At which biaxial strain in the (0001) plane does the density of Mo2Te3Se (P3m1) come to 7.66 g/cm³, to within 0.02 g/cm³? We answer this question with rev-vdW-DF2 calculations in VASP. Only the settings -1.2, 0, +1.2 and +2.4 % may be used for runs. Intermediate values are not accessible.

We begin at 0 %, which yields 7.52 g/cm³.

We know from physics that stretching a crystal usually lowers its density. With the present value too low, the appropriate next setting is −1.2 %, and the calculation there gives 7.66 g/cm³.

This lies within the tolerance of the target, and the search ends here after two runs.